Finding a target density of states near the Fermi level among crystals that contain tantalum

Calculations with PW91 in SIESTA are used to identify which of 10 crystals that contain tantalum reaches a density of states near the Fermi level of 0.45 states/eV per atom, within 0.03 states/eV per atom, by taking the candidates one at a time.

The table below lists, for each candidate, the volume per atom obtained in earlier calculations.

```
candidate   structure  volume per atom (Å³)
TaN             P-62m                11.539
TaInO2          P-6m2                14.390
HfTa2C3          Immm                11.643
TaW5             P2/m                16.458
Ta2Br            C2/m                19.654
TaInS2          P-6m2                21.654
TaInSe2         P-6m2                24.965
TaAg3      Cu3Au type                17.957
Ta3Nb2Ru3        R-3m                16.904
TaNb2C3          Immm                11.300
```

Since earlier results for crystals that contain tantalum show that a larger volume per atom mostly goes with a higher density of states near the Fermi level, the volume per atom of each candidate serves as a guide in choosing which one to try.

1. Our first calculation is for TaInS2, and it returns a density of states near the Fermi level of 0.37 states/eV per atom.
2. Because the last value is too low, the next candidate should have a larger volume per atom. TaInSe2, at 24.965 Å³, is chosen and yields 0.46 states/eV per atom.

Because this result meets the target of 0.45 states/eV per atom within the tolerance, this crystal is the one the search was after.